Which of 12 crystals with the cubic Laves structure had a Grüneisen parameter of 3.179, within 0.060? To find out, we calculated the Grüneisen parameter of one candidate at a time, using PBEsol in VASP. The following table shows the Debye temperature for each candidate, taken from earlier calculations.

```
candidate  elastic Debye temperature (K)
SrPd2                             262.82
Cu2Pt                             317.30
CaAl2                             507.22
SrIr2                             258.30
YAl2                              485.08
ZrV2                              194.16
HfW2                              307.85
Au2Bi                             163.78
BaPd2                             223.68
CaPd2                             304.41
BaPt2                             226.98
YNi2                              354.91
```

We used a trend seen in earlier results for crystals with the cubic Laves structure: those with a higher Debye temperature mostly had a smaller Grüneisen parameter. This guided which candidate we picked.

We began with YNi2 and obtained a Grüneisen parameter of 1.767.

We were below the target. Following the rule of thumb, we tried Au2Bi, whose Debye temperature of 163.78 K is lower. The result was 3.214.

Its result fell within the tolerance of the target, and we ended the search after two runs.